Sought: one of 9 crystals of space group Cm with a mean nearest-neighbour distance of 2.68 Å, within 0.02 Å. Candidates are calculated one at a time with PBE in VASP. The mean atomic mass of each candidate is already known:

\begin{tabular}{lr}
\hline
candidate & mean atomic mass (u) \\
\hline
Ta2WMo3C6 & 75.5 \\
Zn3CdHg2Se6 & 98.6 \\
AlIn5N6 & 57.1 \\
ZrHf5C3N3 & 88.5 \\
Mg2Zn2TeSe3 & 68.0 \\
ZnPb4Te3S2 & 134.1 \\
Al3Ga2Sb5 & 82.9 \\
AlGaIn6N8 & 56.1 \\
Cd4HgTe3S2 & 109.7 \\
\hline
\end{tabular}

For crystals of space group Cm, earlier results link a higher mean atomic mass to a larger mean nearest-neighbour distance in most cases. The choice follows this rule.

The search starts with Ta2WMo3C6, which gives 2.16 Å. The value falls short of the target, so the next candidate has a higher mean atomic mass. Cd4HgTe3S2, at 109.7 u, gives 2.66 Å. This is within the tolerance, and the search stops at this crystal after two runs.